The goal is the pressure at which Ga2PN (P3m1) has a mean nearest-neighbour distance of 2.02 Å, to within 0.01 Å. Each run uses PBEsol in VASP. The available settings are 0, 2.5, 5 and 10 GPa. No others can be computed.

We start at 0 GPa and get 2.06 Å. Current value: too high. Because pressure usually brings the atoms closer together, we move to 5 GPa. Result: 2.04 Å. By a linear estimate, the target lies at about 10.0 GPa. The closest available setting is 10 GPa, and it gives 2.02 Å. Close enough to the target of 2.02 Å. The search ends after three runs.

Here are all the runs, in the order they were done.

| pressure (GPa) | mean nearest-neighbour distance (Å) |
|---|---|
| 0 | 2.06 |
| 5 | 2.04 |
| 10 | 2.02 |